Screening crystals of space group Amm2 that contain phosphorus for minimum direct gap

Among 8 crystals of space group Amm2 that contain phosphorus, one with a minimum direct gap of 2.23 eV, to within 0.05 eV, is sought. Each candidate is calculated in turn with HSE06 in PySCF 2.15.1. All calculations use crystal structures relaxed previously with PBEsol.

For each candidate, the mean atomic mass is known in advance:

| candidate | mean atomic mass (u) |
|---|---|
| Al4As3P | 45.46 |
| In4As3P | 89.38 |
| Al4AsP3 | 34.47 |
| Al4SbAs2P | 51.31 |
| Ga4AsP3 | 55.84 |
| Al3InP4 | 39.96 |
| Ga4As3P | 66.83 |
| In4AsP3 | 78.39 |

Earlier data on crystals of space group Amm2 that contain phosphorus show that the minimum direct gap is mostly smaller where the mean atomic mass is higher. This holds for crystals of space group Amm2 that contain phosphorus and directs the search.

The first candidate is In4AsP3, with a minimum direct gap of 0.96 eV. The target lies above this value, so Al3InP4, at a lower mean atomic mass of 39.96 u, is calculated next: 2.22 eV. This crystal satisfies the target, and no further candidates are needed.